Locating the pressure that yields the required mean nearest-neighbour distance in HfNb5CN5 (P3m1)

Runs with MACE-MPA-0 in MACE 0.3.16 are used to determine the pressure at which HfNb5CN5 (P3m1) has a mean nearest-neighbour distance of 2.199 Å, within 0.001 Å. Runs can be carried out at 0, 4, 8 and 12 GPa, and nowhere in between.

A first run at 4 GPa yields 2.206 Å.

At this stage the result is too high. It is known that pressure usually brings the atoms closer together, so the search moved to 8 GPa, which gave 2.199 Å. As this is within the tolerance around the target, the search ends.